The aim is to find, among 9 crystals of space group C2/m, one with a volume per atom of 11.896 Å³ within 0.500 Å³. Candidates are calculated one by one using PBEsol in Quantum ESPRESSO 7.5. For all candidates, the mean atomic mass is available in advance:

| candidate | mean atomic mass (u) |
|---|---|
| AlIn4N5 | 55.63 |
| Pb2TeS | 143.51 |
| TaWSi2Ge2 | 94.37 |
| Sc2InN3 | 41.13 |
| NaNiO2 | 28.42 |
| La2MnSnO6 | 54.75 |
| Mg6SbAsP2 | 40.45 |
| TiTa2CrW2 | 138.24 |
| Y2Sc3N5 | 38.27 |

Earlier results for crystals of space group C2/m show that those with a higher mean atomic mass mostly have a larger volume per atom, and this guides the choice of the next candidate.

1. First, La2MnSnO6 is calculated, giving 13.279 Å³.
2. Since the value is too high, Sc2InN3 is tried next because of its lower mean atomic mass of 41.13 u. Its result is 11.597 Å³.

As this falls within the tolerance, the search ends with this crystal after two runs.